Using PBEsol in the unnamed plane-wave code, I looked for the strain along [0001] under uniaxial stress at which the density of BaNb3O6 (R3m) equals 6.966 g/cm³ to within 0.005 g/cm³. I could only run the calculations at -1, -0.5, 0, +0.5 and +1 %, so the answer has to come from those settings.

At 0 %, the result is 6.995 g/cm³.

So far the value was too high. It is well established that stretching a crystal usually lowers its density, so the next setting to try was +0.5 %, and it gave 6.968 g/cm³. Since this is within the tolerance, there was no need for another run.